### On the dependence of the volume per atom of GaInN2 (R3m) on share of Ga replaced by Al

Calculations with PBEsol, run in Quantum ESPRESSO, are used to locate the share of Ga replaced by Al at which the volume per atom of GaInN2 (R3m) comes to 13.180 Å³, with a tolerance of 0.030 Å³. Calculations are available at 0, 33.3, 66.7 and 100 % and at no other settings.

Starting at 33.3 % gives a value of 13.246 Å³. With only one value, and that one above the target, the direction of the next step is not yet known. A run at 0 % is therefore added, giving 13.423 Å³.

The value moved away from the target. A run at 66.7 %, on the other side, yields 13.073 Å³. Although the results for the neighbouring settings 33.3 % and 66.7 % enclose the target of 13.180 Å³, both remain outside the tolerance. The best of them is 33.3 %, which gives 13.246 Å³. By linear interpolation the target would be reached at about 46 %.

Gathered here, in the order of their execution, are all the runs described in this section.

```
share replaced (%)  volume per atom (Å³)
33.3                              13.246
0                                 13.423
66.7                              13.073
```